At what pressure does the mean nearest-neighbour distance of Ta2Nb5VN8 (P3m1) come to 1.932 Å, within 0.002 Å? To find out, we ran PET-MAD-S 1.6 calculations in UPET at several settings. The calculations can only be carried out at 0, 3, 6, 9 and 12 GPa, so the answer has to come from among these settings.

A first run at 3 GPa comes out at 1.953 Å. Our current value is too high. Physics points the way here: pressure usually brings the atoms closer together. Following that, we moved to 9 GPa and obtained 1.939 Å. The linear estimate from the last two runs is about 12.0 GPa. The closest setting we can use is 12 GPa, which yields 1.932 Å. This meets the tolerance, and the search is finished.